Among 13 crystals of three elements, one with a maximum zone-centre phonon frequency without LO shift of 615 cm⁻¹ (tolerance 10 cm⁻¹) is sought. Each candidate is calculated in turn with r2SCAN in the unnamed plane-wave code. Each candidate's mean atomic mass is known beforehand and given below.

```
candidate          mean atomic mass (u)
Al2CoAg (Heusler)                    55
NbWSi4 (Cmmm)                        65
Ga5As3P2 (R3m)                       64
KNbO3 (P4mm)                         36
ZrHf3N4 (Pm-3m)                      85
TaVN (P3m1)                          82
MnIn2O4 (spinel)                     50
Cd5Te2S3 (R3m)                       91
GaCuO2 (P6_3/mmc)                    41
TiAl2Cu (P-6m2)                      41
TiNbC2 (I4_1/amd)                    41
NaAlTe2 (I-42d)                      76
Y2CdS4 (spinel)                      60
```

Among crystals of three elements, a higher mean atomic mass has mostly gone with a lower maximum zone-centre phonon frequency without LO shift in earlier results, and the choice follows this.

First: Al2CoAg, giving 292 cm⁻¹. Too low. Next is KNbO3, whose mean atomic mass is lower (36 u). Result: 618 cm⁻¹. The result meets 615 cm⁻¹ within the tolerance, and this crystal is the one looked for.